Which of 14 crystals of three elements has a shear modulus of 18.1 GPa within 4.0 GPa? The shear modulus is calculated with MACE-MPA-0+D3(BJ) in MACE, one candidate at a time. The table lists the volume per atom of each candidate from previous calculations.

| candidate | volume per atom (Å³) |
|---|---|
| MgSn5O6 (Cm) | 17.905 |
| RbZnCl3 (P6_3/mmc) | 25.568 |
| Si3SnC4 (P-43m) | 11.500 |
| SrSnO3 (cubic perovskite) | 13.617 |
| YSc2N3 (P-3m1) | 12.315 |
| Al3InO6 (R3) | 9.519 |
| NaLiS2 (P-3m1) | 18.450 |
| NaNbO3 (P4/mbm) | 12.189 |
| VGaO4 (Cmmm) | 10.117 |
| GaBiO3 (R32) | 13.059 |
| B2PN (P-6m2) | 11.562 |
| YIn4N5 (Immm) | 13.114 |
| Li7Cu2N3 (R-3m) | 10.497 |
| ScAlO3 (R3c) | 9.790 |

The choice uses the trend found earlier for crystals of three elements: a larger volume per atom mostly comes with a lower shear modulus. For the first candidate, Si3SnC4, the shear modulus is 114.9 GPa. Too high. The next candidate has a larger volume per atom: NaLiS2, at 18.450 Å³, gives 11.3 GPa. A linear estimate from the last two results places the target at a volume per atom of about 17.994 Å³. The closest remaining candidate is MgSn5O6, at 17.905 Å³, which gives 16.2 GPa. MgSn5O6 gives 16.2 GPa, which meets the target of 18.1 GPa after three runs.